## Finding the pressure that gives ScAl2 (cubic Laves) its wanted volume per atom

We ask at which pressure the volume per atom of ScAl2 (cubic Laves) reaches 16.74 Å³, within 0.07 Å³, and answer this with calculations using PBE in SIESTA 5.4.2. We restrict the runs to 0, 3, 6 and 9 GPa, and no intermediate settings are computed.

A first run at 0 GPa returns 18.23 Å³. The current result is too high, and pressure lowers the volume per atom. The next run therefore uses 6 GPa and yields 17.17 Å³. A linear estimate places the target at about 8.4 GPa. Taking the nearest available setting, 9 GPa, we obtain 16.75 Å³. This is within the tolerance of the target value, so the search ends.